We look for the biaxial strain in the (0001) plane at which the basal-plane lattice thermal conductivity at 300 K of CaZn2P2 (P-3m1) equals 6.79 W/(m K), allowing a tolerance of 0.10 W/(m K). The answer comes from calculations with PET-OMat-S in UPET. The runs were limited to -3, -1.5, 0, +1.5 and +3 %, and any answer has to be chosen from among these settings.

The first run, at -1.5 %, gives 6.11 W/(m K). The value is below the target. One run alone does not show the direction, so we try -3 % next and obtain 6.82 W/(m K). This is close enough to 6.79 W/(m K) to stop, after two runs in total. For reference, interpolating between the runs gives about -2.94 % as the setting for exactly 6.79 W/(m K).